The goal here is to find the share of Ru replaced by Co at which AlRu (CsCl type) has a volume per atom of 13.19 Å³, within 0.10 Å³. We answer this with PBEsol, using VASP. The set of allowed settings is limited to 0, 25, 50, 75 and 100 %.

The search begins with a run at 25 %, which gives 12.78 Å³. That is too low. To find out which way to move, a second run at 0 % is needed. It gives 13.18 Å³. This meets the tolerance, and the search finishes.